The goal is a volume per atom of 17.55 Å³ for NbMoS4 (P-6m2), within 0.01 Å³. We change the strain along [1-100] under uniaxial stress and calculate the volume per atom with LDA, using the unnamed plane-wave code. The available settings are -1, -0.5, 0, +0.5 and +1 %. No other values can be used.

First we calculate at 0 %. This gives 17.59 Å³. The value so far is too high. Since stretching a crystal usually gives it more volume, we move to −0.5 %. It gives 17.54 Å³. This lies within the tolerance. The search took two runs. Between the runs, interpolation gives exactly 17.55 Å³ at about −0.400 %.